Here the search runs over 10 crystals that contain indium, seeking a formation energy of -1.92 eV/atom within 0.07 eV/atom. We compute one candidate at a time, with PBE in Quantum ESPRESSO. The following table collects the volume per atom of the candidates, as found in earlier calculations.

```
candidate	structure	volume per atom (Å³)
InCu3O2	P2	15.982
AlGa2InO6	P-3m1	11.026
Ga2In3As2P3	Cm	25.421
GaIn4As3P2	Imm2	27.191
In3Au7	C2	19.331
LiInCdNi	F-43m	16.259
Sc2GaIn3N6	P4mm	12.037
LiInF2	P4/mmm	17.169
AlGa2InP4	Pm	22.237
AlGaIn2P4	P3m1	23.543
```

In earlier results for crystals that contain indium, candidates with a larger volume per atom have mostly had a higher formation energy, which points the search in a useful direction.

1. The first candidate is Sc2GaIn3N6, with a formation energy of -0.42 eV/atom.
2. Too high. The next candidate, AlGa2InO6, has a smaller volume per atom (11.026 Å³) and gives -1.91 eV/atom.

So this crystal is the answer, matching -1.92 eV/atom closely enough.